# Finding the right strain along [010] under uniaxial stress for a chosen transverse strain in Li2NbBiO6 (Amm2)

At which strain along [010] under uniaxial stress does the transverse strain of Li2NbBiO6 (Amm2) reach 0.800 %, give or take 0.100 %? Calculations with PBE in VASP can answer that. The possible settings are -3, -1.5, +1.5 and +3 %. Runs at other values are not an option.

To begin with, a run at -1.5 % gives 0.466 %. Physics gives a clear hint here, since a crystal that is stretched in one direction usually shrinks across it. As the value so far is too low, the next step is -3 %, which yields 1.012 %. Neither -3 % nor -1.5 % works. These neighbouring settings give results on either side of the target of 0.800 %, but both fall outside the tolerance. The best we can do is -3 %, which gives 1.012 %, while a straight line between the two results crosses the target at about -2.4 %.